At which strain along [1-100] under uniaxial stress does the minimum direct gap of Cd8SeS7 (P3m1) come to 0.457 eV, within 0.010 eV? Calculations with LDA in Quantum ESPRESSO are used to answer this. Runs are possible at 0, +1.5, +3 and +4.5 % only, so the answer has to be one of these settings.

With the setting at 0 %, the first result is 0.578 eV.

A value above the target came from the very first run, which used an extreme setting. Only the settings on the opposite side are left, and +3 % is tried next, giving 0.486 eV.

From a linear estimate through the last two runs, the target lies near +3.9 %, so the next run is at +4.5 %, the closest setting available. It gives 0.431 eV.

Between +3 % and +4.5 %, two neighbouring settings, the result passes through 0.457 eV, but neither one lies within the tolerance. The nearest result is 0.431 eV for +4.5 %. A straight line between them would reach the target at roughly +3.8 %.

The complete set of runs, in the order in which they were made, is given in the table below.

| strain (%) | minimum direct gap (eV) |
|---|---|
| 0 | 0.578 |
| 3 | 0.486 |
| 4.5 | 0.431 |